## Search over biaxial strain in the (010) plane for the target density of NaO (Immm)

At which biaxial strain in the (010) plane does the density of NaO (Immm) reach 2.501 g/cm³, within 0.006 g/cm³? We answer this with PBE calculations in VASP. The search is limited to the settings -3.6, -2.4, -1.2 and 0 %.

A first run at -1.2 % returns 2.413 g/cm³. Because stretching a crystal usually lowers its density, a result that is too low points to -3.6 % as the next setting. That run gives 2.497 g/cm³. This value falls within the tolerance, and the search concludes.